**Finding a target volume per atom among crystals of three elements**

The task is to find which of 9 crystals of three elements has a volume per atom of 12.98 Å³, within 0.20 Å³. We calculate the volume per atom for one candidate at a time with MACE-MPA-0 in MACE. Each candidate comes with a known mean atomic mass, listed below.

| candidate | mean atomic mass (u) |
|---|---|
| BaNiO2 (Cmcm) | 57.0 |
| NiRhRu2 (P3m1) | 90.9 |
| Hf2Ga3Au3 (Amm2) | 144.6 |
| Fe2CoPt (Amm2) | 91.4 |
| MgAlAu2 (P6_3/mmc) | 111.3 |
| In3BN4 (P3m1) | 51.4 |
| TaRuGe (P4/nmm) | 118.2 |
| Zr2Si3C5 (R3m) | 32.7 |
| AlCoMo6 (Pm-3) | 82.7 |

The choice is guided by what earlier results show for crystals of three elements: where the mean atomic mass is higher, the volume per atom is mostly larger as well.

First we calculate MgAlAu2 and get 18.24 Å³. Too high. We pick In3BN4, whose mean atomic mass is lower at 51.4 u, and obtain 13.72 Å³. Fitting a straight line to the last two results gives a mean atomic mass of about 41.6 u. The best match left is Zr2Si3C5 (32.7 u), which comes out at 12.96 Å³. This is the crystal we were looking for, so the search stops here.